Among 12 crystals that contain molybdenum, the one with a net spin moment per atom of 0.246 μB, within 0.030 μB, was sought. The net spin moment per atom was calculated for one candidate at a time with PBEsol in VASP 6.6.1. Before the present calculations, all structures had been relaxed using PBE. For each candidate, the density of states near the Fermi level is known from previous calculations and is shown in the table below.

| candidate | DOS within 0.2 eV of the Fermi level (states/eV per atom) |
|---|---|
| TaV2MoSe6 (R3) | 0.635 |
| Co2NiMo (Pmm2) | 1.214 |
| TaV2MoS6 (R3) | 0.628 |
| TaCrMoC3 (P3m1) | 0.467 |
| GaFe3Mo3Ge (Pm) | 0.733 |
| Co3Mo (P6_3/mmc) | 0.791 |
| FeMoAs2 (Pmn2_1) | 0.620 |
| VMoO5 (Amm2) | 0.367 |
| TiMoN2 (P3m1) | 0.435 |
| TiMoN2 (P-6m2) | 0.599 |
| La2MoN2O2 (P-6m2) | 0.259 |
| Fe3Mo3Sn2 (P-6m2) | 0.549 |

Among crystals that contain molybdenum, a higher density of states near the Fermi level has been found in earlier results to go mostly with a larger net spin moment per atom, and the choice of candidates was guided accordingly. For Co2NiMo, the first candidate, the calculation gave 0.508 μB. As the value exceeded the target, Co3Mo, whose density of states near the Fermi level is lower at 0.791 states/eV per atom, was calculated next and gave 0.217 μB. The result matches the target of 0.246 μB, and the search among the crystals was ended.